**Finding the thickness of a film with (110) faces at which Li2AlPd (F-43m) reaches a target mean nearest-neighbour distance**

Find the thickness of a film with (110) faces at which Li2AlPd (F-43m) has a mean nearest-neighbour distance of 2.5598 Å, within 0.0003 Å. The runs use PBE in GPAW. We may compute the crystal at 4.3, 6.5, 8.6 and 10.8 Å and at no other setting.

Run 1, at 8.6 Å, gives 2.5608 Å. The value is above the target, but one point gives no direction. A second run at 6.5 Å gives 2.5600 Å. Close enough to 2.5598 Å, within the tolerance. Done.